## Search among crystals of space group P4/mmm that contain platinum for a crystal with a given maximum atomic spin moment

To find a maximum atomic spin moment of 1.8 μB within 0.1 μB among 8 crystals of space group P4/mmm that contain platinum, candidates are calculated one at a time with AM05 in VASP.

The table lists the density of states near the Fermi level of each candidate from previous calculations.

```json
[
  {"candidate": "Fe2Ni5Pt", "DOS within 0.2 eV of the Fermi level (states/eV per atom)": 0.815},
  {"candidate": "CoPt", "DOS within 0.2 eV of the Fermi level (states/eV per atom)": 1.115},
  {"candidate": "MnFe2NiPt2", "DOS within 0.2 eV of the Fermi level (states/eV per atom)": 0.915},
  {"candidate": "MnFe2PdPt2", "DOS within 0.2 eV of the Fermi level (states/eV per atom)": 0.738},
  {"candidate": "Mn2Pd5Pt", "DOS within 0.2 eV of the Fermi level (states/eV per atom)": 1.020},
  {"candidate": "MnFe2CoPt2", "DOS within 0.2 eV of the Fermi level (states/eV per atom)": 0.741},
  {"candidate": "Co2Ni5Pt", "DOS within 0.2 eV of the Fermi level (states/eV per atom)": 1.455},
  {"candidate": "Mn2Ni5Pt", "DOS within 0.2 eV of the Fermi level (states/eV per atom)": 1.105}
]
```

The choice uses the trend found earlier for crystals of space group P4/mmm that contain platinum: a higher density of states near the Fermi level mostly comes with a smaller maximum atomic spin moment.

The first candidate, Fe2Ni5Pt, gives 2.9 μB.

Being too high, the result calls for a higher density of states near the Fermi level. CoPt, with 1.115 states/eV per atom, gives 1.8 μB.

The search therefore ends here, with this crystal as the one sought.